This search looks for the biaxial strain in the (0001) plane giving CdCN2 (R-3m) a band gap of 4.16 eV, with a tolerance of 0.01 eV. Each run is a G0W0@HSE06 calculation in VASP. Before these calculations, all structures were relaxed with r2SCAN. The set-up allows -1, -0.5, 0, +0.5 and +1 % only, so any answer has to come from one of these.

A first calculation at 0 % comes out at 4.24 eV. Too high so far. A second run at +0.5 % is needed to see which way to move. Result: 4.20 eV. Drawing a straight line through the last two points puts the target near +1.00 %. We run the nearest available setting, +1 %, and get 4.16 eV. Inside the tolerance, so no further runs are needed. Three runs in all.